For Na6MnCl8 (Fm-3m), the share of Na replaced by K required to bring the volume per atom to 26.396 Å³, within 0.400 Å³, was established by a series of PBEsol calculations with the unnamed code. Only the settings 0, 33.3, 66.7, 83.3 and 100 % could be sampled in the calculations.

A value of 30.967 Å³ resulted from the initial run at 100 %. The first run sat at the edge of the available settings and exceeded the target. The search therefore moved inward to 66.7 %, where the result was 28.819 Å³. A linear estimate based on the last two results places the target near 29 %. The closest available setting is 33.3 %, at which 26.272 Å³ was obtained. This result agrees with the target within the tolerance, so that no further runs were required.